Using VASP and r2SCAN, the effective electron mass of 10 crystals that contain lead is calculated candidate by candidate until one reaches 0.689 mₑ within 0.030 mₑ.

Before starting, we collect the band gap of each candidate from earlier calculations in a table.

| candidate | structure | band gap (eV) |
|---|---|---|
| TiSnPb2O6 | R3m | 3.0 |
| TaPb2BiO6 | C2/m | 2.0 |
| K4PbTe3 | I4/mcm | 1.4 |
| HfAl2PbO6 | R32 | 2.8 |
| CaMoPb2O6 | Fm-3m | 2.1 |
| MgPb4Se2S3 | Cm | 0.9 |
| Pb4Se3S | P-6m2 | 1.5 |
| PbF3 | Fm-3m | 2.3 |
| MgSnPbSe3 | P3m1 | 0.4 |
| SnPb2Te2Se | P-3m1 | 0.6 |

Since earlier results for crystals that contain lead show that a larger band gap mostly comes with a larger effective electron mass, the band gap serves as a guide.

Starting with TiSnPb2O6, the calculation gives an effective electron mass of 1.011 mₑ. Too high, then. Next is TaPb2BiO6, whose band gap of 2.0 eV is smaller, and it yields 0.461 mₑ. The last two results, joined by a straight line, point to a band gap of about 2.4 eV. Nearest among those left is PbF3 (2.3 eV), which yields 0.474 mₑ. Too low, then. Next is HfAl2PbO6, whose band gap of 2.8 eV is larger, and it yields 0.903 mₑ. In this exercise the search finds no crystal. The results so far, read with the guiding rule, narrow the band gap of the wanted crystal to the range from 2.3 eV to 2.8 eV. No untried candidate has a value in that range. The best result, 0.903 mₑ, belongs to HfAl2PbO6.